### Setting the thickness of a film with (10-10) faces to obtain a given mean nearest-neighbour distance for Ta2NbN3 (P-62m)

To find where the mean nearest-neighbour distance of Ta2NbN3 (P-62m) equals 2.066 Å within 0.003 Å, we vary the thickness of a film with (10-10) faces and calculate each setting with PET-MAD-S 1.6 in UPET. We compute this quantity only at 4.5, 9, 13.5 and 18 Å.

The search begins at 9 Å, which yields 2.044 Å. Being too low, this result needs a second run to indicate the direction. At 18 Å, we obtain 2.065 Å. With this value inside the tolerance around the target of 2.066 Å, the search concludes.